Minimum direct gap of CdI2 (CdI2 type) as a function of number of layers

At which number of layers does the minimum direct gap of CdI2 (CdI2 type) reach 2.28 eV, within 0.01 eV? Calculations with LDA in FLEUR MaX-R8.1 are used to find out. The geometries come from an earlier relaxation with r2SCAN+rVV10. Runs can be done only at 1, 2, 3 and 4 layers, and at no other settings.

The search opens with a run at 2 layers. The result is 2.38 eV.

The value is too high so far. One run is not enough to tell which direction helps, so we try 4 layers next, which gives 2.29 eV.

That is within tolerance of the target, so the search stops here after two runs.